The maximum zone-centre phonon frequency without LO shift of GaAlAs2 (R3m) is to be brought to 375 cm⁻¹, within 1 cm⁻¹, by a suitable choice of strain along [0001] under uniaxial stress. The calculations use LDA in GPAW 26.7.0. Calculations can be run only at the settings -2.25, -1.5, -0.75 and 0 %, so the answer has to be taken from among these values.

The first run, at 0 %, gives 365 cm⁻¹. A result below the target from the first run, made at an extreme setting, leaves only one side of the range to explore. The search therefore moves to −0.75 %, where the value is 368 cm⁻¹. The last two results, joined by a straight line, reach the target at about −2.50 %. A run at −2.25 %, the nearest setting, gives 375 cm⁻¹. This is within the tolerance of the target, so the search ends after three runs.

The table below lists every run described above, in the order in which it was made.

| strain (%) | max. phonon at Γ, no LO shift (cm⁻¹) |
|---|---|
| 0 | 365 |
| −0.75 | 368 |
| −2.25 | 375 |